# Selection of crystals of space group Cm by density

The search seeks, among 11 crystals of space group Cm, one with a density of 5.7 g/cm³ to within 0.1 g/cm³, calculating each candidate in turn with PBEsol in the unnamed plane-wave code.

The mean atomic mass of each candidate is already known:

| candidate | mean atomic mass (u) |
|---|---|
| Zn8SO7 | 41.69 |
| BaTe | 132.47 |
| Cd4Te3S | 108.06 |
| Si13Ge3 | 36.44 |
| SrTiO3 | 36.70 |
| ScAl7N8 | 21.62 |
| Al4W | 58.35 |
| ScGa7N8 | 40.32 |
| Al3Ga5N8 | 33.85 |
| ScAl2N3 | 23.49 |
| Sc3Al5N8 | 23.86 |

Earlier results for crystals of space group Cm show that those with a higher mean atomic mass mostly have a higher density, which guides the choice of candidates. Sc3Al5N8 is taken first and gives 3.4 g/cm³. To raise the result, Cd4Te3S, with a higher mean atomic mass of 108.06 u, is calculated next: 5.7 g/cm³. The search ends here, as this crystal fulfils the requirement.